Using PET-MAD-S 1.6 in UPET 0.3.1, I looked for the biaxial strain in the (110) plane at which the volume per atom of Si (diamond) equals 21.06 Å³ to within 0.09 Å³. Only the following settings could be computed: -3, -1.5, 0, +1.5 and +3 %.

The first calculation, at 0 %, comes out at 20.17 Å³.

So far the value was too low. It is well established that stretching a crystal usually gives it more volume, so the next setting to try was +3 %, and it gave 21.09 Å³.

That result lies within the tolerance, so two runs were all it took.